### Search among crystals that contain germanium for a crystal with a given minimum direct gap

I want to find, among 9 crystals that contain germanium, one with a minimum direct gap of 0.37 eV, within 0.03 eV. I compute the candidates one after another with r2SCAN+rVV10 in VASP 6.6.1.

Known values of the mean nearest-neighbour distance, from earlier calculations, for each candidate:

```json
[
  {"candidate": "Y2Ge2O5", "structure": "P-3m1", "mean nearest-neighbour distance (Å)": 2.285},
  {"candidate": "Ca3GeO", "structure": "Pm-3m", "mean nearest-neighbour distance (Å)": 2.546},
  {"candidate": "SiGe3", "structure": "C2/m", "mean nearest-neighbour distance (Å)": 2.410},
  {"candidate": "GeBi2As2I2", "structure": "R-3m", "mean nearest-neighbour distance (Å)": 2.972},
  {"candidate": "SiGe2Sn", "structure": "P-4m2", "mean nearest-neighbour distance (Å)": 2.482},
  {"candidate": "GeSb4Te7", "structure": "P-3m1", "mean nearest-neighbour distance (Å)": 3.010},
  {"candidate": "HfGe3O8", "structure": "Cmmm", "mean nearest-neighbour distance (Å)": 1.913},
  {"candidate": "GeC3", "structure": "Imm2", "mean nearest-neighbour distance (Å)": 1.638},
  {"candidate": "GeSe", "structure": "R3m", "mean nearest-neighbour distance (Å)": 2.637}
]
```

In earlier results for crystals that contain germanium, the ones with a larger mean nearest-neighbour distance have mostly shown a smaller minimum direct gap. This guides which candidate I try next.

I begin with GeC3 and obtain a minimum direct gap of 0.87 eV.

The value is above the target. I move to HfGe3O8, whose mean nearest-neighbour distance is larger (1.913 Å), and obtain 2.60 eV.

The result for HfGe3O8 went against the expected direction, so the mean nearest-neighbour distance is not all that matters. I carry on with the search. Since the result exceeds the target, I choose GeSb4Te7, with a larger mean nearest-neighbour distance of 3.010 Å. It yields 0.36 eV.

The result is close enough to 0.37 eV, so this crystal is my answer.